I ran PET-OMat-S in UPET to find the share of Hf replaced by Zr at which Hf3N4 (Fd-3m) reaches a volume per atom of 13.636 Å³. The tolerance was 0.020 Å³. The settings available to me are 0, 16.7, 50, 83.3 and 100 %, and nothing in between.

Starting at 0 %, I got 13.287 Å³. My first run sat at the very end of the available settings. Its value came out too low. So the search can only move in one direction. I ran 16.7 % next. The result is 13.361 Å³. The linear estimate from the last two runs is about 79 %. I used 83.3 %, the closest setting, and got 13.646 Å³. So the answer is 83.3 %, where the result is 13.646 Å³. The search took three runs.